We look for the strain along [001] under uniaxial stress at which ZnCdHg2Te4 (Pmm2) has a band gap of 0.664 eV (to within 0.005 eV), using HSE06 in VASP. Before the calculations, the structures were relaxed using r2SCAN. Runs can be performed at -2.4, -1.2, 0, +1.2 and +2.4 %, but not at any intermediate setting.

We start at -2.4 %, which gives 0.758 eV. A value that is too high at an end setting leaves only one direction open. Moving that way, we try -1.2 % next and find 0.751 eV. The trend is right but the step was too short, so we run at 0 % and get 0.726 eV. Fitting a straight line to the last two runs gives about +3.0 %. Running at +2.4 %, the nearest setting, yields 0.667 eV. The result falls within the tolerance, and no further runs are needed.